We want to find the biaxial strain in the (001) plane at which TiSnPb2O6 (Fm-3m) has a minimum direct gap of 2.55 eV, allowing a tolerance of 0.01 eV. The calculations use PBEsol in Quantum ESPRESSO. Only the settings -2.25, -1.5, -0.75 and 0 % were available for the runs.

The initial setting is 0 %, and it gives 2.59 eV. Since the value from the first run is too high and that run already used the end of the range, every remaining candidate lies on one side. The next candidate, -1.5 %, gives 2.49 eV. Based on a linear estimate through the last two runs, the target should lie at about -0.60 %. At -0.75 %, the nearest available setting, the result is 2.54 eV. Since this matches the target of 2.55 eV within the tolerance, no further runs are needed.